## Locating the pressure at which Ge2Sb2Te3S2 (Cm) reaches a target lattice parameter c

Using r2SCAN in VASP 6.6.1, we look for the pressure at which the lattice parameter c of Ge2Sb2Te3S2 (Cm) equals 9.0423 Å to within 0.0300 Å. Keep in mind that calculations can be run only at 0, 2, 4 and 6 GPa, so the answer has to be one of these settings.

A first run at 2 GPa yields 9.1853 Å.

The result so far is too high, and pressure usually shortens the lattice parameters. On that basis the search continues with 6 GPa, which returns 8.9183 Å.

A linear estimate from the last two runs puts the target near 4.1 GPa. We run at 4 GPa, the closest setting available, and get 9.0419 Å.

With this result inside the tolerance, the search is complete. It took three runs in total.